At what thickness of a film with (10-10) faces does the ionisation energy of InSb (wurtzite) reach 4.624 eV, within 0.020 eV? Calculations with PBEsol in GPAW answer this. The choice of setting is limited to 4, 8, 12 and 15.9 Å.

Start at 12 Å. This gives 4.563 eV. This is too low. With a single run the direction is unknown, so we test 4 Å and get 4.865 eV. The results at 4 Å and 12 Å bracket the target. Next is 8 Å, which lies between them. It gives 4.613 eV. This is within the tolerance. The search ends.